### Locating a target Debye temperature among crystals of space group R-3m that contain carbon

This search covers 12 crystals of space group R-3m that contain carbon, and the aim is a Debye temperature of 692.4 K within 10.0 K. Candidates are calculated one by one with SevenNet-0 in SevenNet.

The table below lists the mean atomic mass, already known, for each candidate.

```
candidate	mean atomic mass (u)
TiCrC2	31.0
HfCrC2	63.6
ErVC2	60.6
Hf6AlC7	84.4
In4C3	70.8
ScZrC2	40.1
HfAlC2	57.4
TaVCN	64.5
Hf6TiC7	85.9
Ta4NbC5	87.7
Zr4C3O	52.1
Hf5CN4	96.0
```

Guiding the choice is a trend seen in earlier results for crystals of space group R-3m that contain carbon, where a higher mean atomic mass mostly goes with a lower Debye temperature. The search opens with HfCrC2, which gives 499.7 K. Too low. Next comes TiCrC2, whose mean atomic mass is lower, at 31.0 u, and its result is 685.8 K. Thus the crystal being looked for is found after two runs.